Tuning the lattice parameter a of BaTiO3 (Amm2) by pressure

At which pressure does the lattice parameter a of BaTiO3 (Amm2) reach 3.9497 Å, within 0.0020 Å? Calculations with PBEsol in VASP answer this. Calculations can be done at 0, 2.5, 5 and 10 GPa and at no other setting.

A first calculation at 5 GPa yields 3.9318 Å. It is known that pressure usually shortens the lattice parameters. With the current value too low, the search continues at 0 GPa, which yields 3.9543 Å.

Since the target falls between the results at 0 GPa and 5 GPa, a run at 2.5 GPa, which lies between the two, comes next and gives 3.9436 Å. Both 0 GPa and 2.5 GPa miss 3.9497 Å, although the target lies between their results and no setting exists between them. The best available choice is 0 GPa, which gives 3.9543 Å. A linear estimate puts the crossing near 1.1 GPa.

For reference, the runs are listed below in the sequence in which they were performed.

```
pressure (GPa)   a (Å)
5               3.9318
0               3.9543
2.5             3.9436
```